Goal: among 10 films with (001) faces, find one with an electron affinity of 1.5 eV (tolerance 0.2 eV). Each candidate is calculated separately in ABINIT at the PBE level. The table below gives the band gap of the candidates as found in earlier calculations.

```
candidate     crystal structure                     film  band gap (eV)
MgCdS2(001)                   –  10 Å, Cd at the surface           0.35
TaNO(001)                P2_1/c                   10.3 Å           1.88
GaN(001)              rock salt                    8.5 Å           0.24
RbH(001)              rock salt                    6.0 Å           2.80
KNa2F3(001)                   –   8 Å, Na at the surface           4.72
MgS(001)                      –  10 Å, Mg at the surface           2.91
Hg(001)                     bcc                    7.6 Å           1.38
KBr(001)              rock salt                   10.1 Å           4.26
Rb2KF3(001)                   –   8 Å, Rb at the surface           4.69
Si2SnO6(001)                  –   8 Å, Sn at the surface           0.23
```

Guide for the choice: in earlier results for films with (001) faces, a larger band gap mostly comes with a smaller electron affinity.

The first calculation, for GaN(001), gives 4.4 eV.

To bring the value down, MgS(001) is chosen (band gap 2.91 eV, larger). Result: 2.7 eV.

The result is above target. Next comes KBr(001), whose band gap is larger at 4.26 eV, and it gives 1.6 eV.

Close enough to 1.5 eV, so this crystal is the answer. Stopped after three runs.